GaAs (zinc blende): setting the mean nearest-neighbour distance by strain along [110] under uniaxial stress

Sought here is the strain along [110] under uniaxial stress that gives GaAs (zinc blende) a mean nearest-neighbour distance of 2.4460 Å within 0.0008 Å. The values come from PBEsol in Quantum ESPRESSO. Runs are possible only at -1.5, -1, -0.5 and 0 %.

A first calculation at -1 % returns 2.4444 Å. So far the result is too low. Because stretching a crystal usually moves its atoms apart, the search turns to 0 %. The run there gives 2.4526 Å. Results at -1 % and 0 % lie on either side of the target. At -0.5 %, between them, the value is 2.4486 Å. No setting meets the tolerance. The neighbouring settings -1 % and -0.5 % bracket the target of 2.4460 Å, but neither result lies close enough. Closest is -1 %, at 2.4444 Å. A straight line between the two results reaches the target at about -0.81 %.